What pressure gives CsLiBrCl (R3m) a mean nearest-neighbour distance of 2.91 Å, within 0.01 Å? PBE calculations in GPAW provide the answer. The choice is limited to 0, 0.5, 1 and 1.5 GPa, since runs are possible only there.

The search starts at 0 GPa, which gives 2.99 Å. So far the result is too high, and pressure usually brings the atoms closer together. The search therefore continues with 1 GPa, giving 2.94 Å.

A linear estimate from the last two runs puts the target near 1.60 GPa. The closest available setting is 1.5 GPa, which gives 2.91 Å. The search therefore ends, since the result is within the tolerance.